In this example we had 10 crystals of two elements and wanted to find one with a band gap of 3.16 eV, within 0.20 eV. We calculated the band gap with HSE06 in the unnamed plane-wave code, one candidate at a time. All structures had been relaxed with PBE before we ran the calculations described here. Before starting, we collected the known mean atomic mass of each candidate in a table.

<table>
<tr><th>candidate</th><th>mean atomic mass (u)</th></tr>
<tr><td>TaN (WC type)</td><td>97.5</td></tr>
<tr><td>GaP (zinc blende)</td><td>50.3</td></tr>
<tr><td>CaO (rock salt)</td><td>28.0</td></tr>
<tr><td>RuS2 (Pa-3)</td><td>55.1</td></tr>
<tr><td>ZnS (R3m)</td><td>48.7</td></tr>
<tr><td>Al2O3 (Pbcn)</td><td>20.4</td></tr>
<tr><td>BP (R-3m)</td><td>20.9</td></tr>
<tr><td>SiGe3 (R3m)</td><td>61.5</td></tr>
<tr><td>NiTe (NiAs type)</td><td>93.1</td></tr>
<tr><td>MnO2 (Fd-3m)</td><td>29.0</td></tr>
</table>

Among crystals of two elements, a higher mean atomic mass had mostly gone together with a smaller band gap in earlier results. This pattern helped us decide which candidate to try.

The first candidate was TaN, and its band gap came out as 0.00 eV.

This was too low, so next we chose a crystal with a lower mean atomic mass: SiGe3, whose mean atomic mass is 61.5 u. It gave 0.90 eV.

We were below the target. Following the rule of thumb, we tried MnO2, whose mean atomic mass of 29.0 u is lower. The result was 3.15 eV.

This crystal met the target of 3.16 eV within the tolerance, so we stopped.